**Finding a crystal with a wanted bulk modulus among crystals of space group P-3m1 that contain sulfur**

The question here is which of 12 crystals of space group P-3m1 that contain sulfur has a bulk modulus of 64.9 GPa, within 0.8 GPa. We calculate the bulk modulus one candidate at a time, with PBEsol in VASP. Earlier calculations give the volume per atom of all candidates, collected in the following table.

```
candidate  volume per atom (Å³)
Ag2PbS2                   21.28
CaAg2S2                   19.83
Ca3SeS2                   23.37
GeSn2S3                   22.08
MgPb2SeS2                 23.77
Mg2SnS3                   19.63
BaPb2S3                   27.82
Sn3Se2S                   25.44
Sr3SeS2                   27.72
Ba3SeS2                   32.81
Sn3Te2S                   28.39
In3Te2S                   26.66
```

For crystals of space group P-3m1 that contain sulfur, earlier calculations suggest that as volume per atom rises, bulk modulus tends to fall. The choice of the next candidate follows this trend. Our first calculation is for Sr3SeS2, with a result of 50.4 GPa. The result is below the target. Next is Ag2PbS2, whose volume per atom is smaller at 21.28 Å³, and it comes out at 70.8 GPa. Drawing a straight line through the two latest results, we expect the target near a volume per atom of 23.14 Å³. The closest remaining candidate is Ca3SeS2 (23.37 Å³), which gives 58.2 GPa. The last two results, joined by a straight line, point to a volume per atom near 22.26 Å³. Running GeSn2S3, whose volume per atom of 22.08 Å³ is the nearest among those left, gives 64.5 GPa. That matches 64.9 GPa within the tolerance, so this crystal is the one, found after four runs.